### Search over shear strain between [110] and [001] for a chosen band gap of CaO (rock salt)

At which shear strain between [110] and [001] does the band gap of CaO (rock salt) reach 3.982 eV, within 0.004 eV? I answer this with MS2 calculations in VASP. The available settings are 0, +1.5, +3 and +4.5 %. I cannot run the calculation at any other value.

I start at 0 %, which gives 4.041 eV. Because the first run, at the end of the range, gave a value that was too high, I could only move in one direction. I chose +3 % and obtained 3.985 eV. This result is close enough to the target of 3.982 eV, and I end the search after two runs.